Which of the 11 crystals that contain titanium has a minimum direct gap within 0.10 eV of 1.62 eV? I calculated the candidates in turn with BLYP, using VASP.

Listed here is the volume per atom of each candidate, as obtained in earlier calculations.

```json
[
  {"candidate": "Sr2TiSnO6 (P4/mmm)", "volume per atom (Å³)": 13.5},
  {"candidate": "TiSiO4 (F-43m)", "volume per atom (Å³)": 21.3},
  {"candidate": "Sr2TiSnO6 (Pmm2)", "volume per atom (Å³)": 13.6},
  {"candidate": "TiSnPb2O6 (P4/mmm)", "volume per atom (Å³)": 13.7},
  {"candidate": "TiSi2O6 (C222)", "volume per atom (Å³)": 16.3},
  {"candidate": "Ba2TiSnO6 (Pmm2)", "volume per atom (Å³)": 14.6},
  {"candidate": "Ba2TiSnO6 (P4/mmm)", "volume per atom (Å³)": 14.4},
  {"candidate": "PbTiO3 (cubic perovskite)", "volume per atom (Å³)": 12.8},
  {"candidate": "TiSiC2 (P-4m2)", "volume per atom (Å³)": 12.2},
  {"candidate": "TiSiC2 (R3m)", "volume per atom (Å³)": 12.2},
  {"candidate": "Ti3SnO8 (Immm)", "volume per atom (Å³)": 11.5}
]
```

Among crystals that contain titanium, a larger volume per atom has generally gone together with a larger minimum direct gap in earlier results. The selection here is guided accordingly. The calculation for TiSiO4, the first candidate, gives 4.03 eV. That is too high, so the next candidate should have a smaller volume per atom: Ba2TiSnO6 (P4/mmm), at 14.4 Å³. It gave 2.25 eV. The value is too high. Moving to a smaller volume per atom, the next candidate was PbTiO3, with 12.8 Å³, and it gave 1.68 eV. This is the crystal in question, and the search ends after three runs.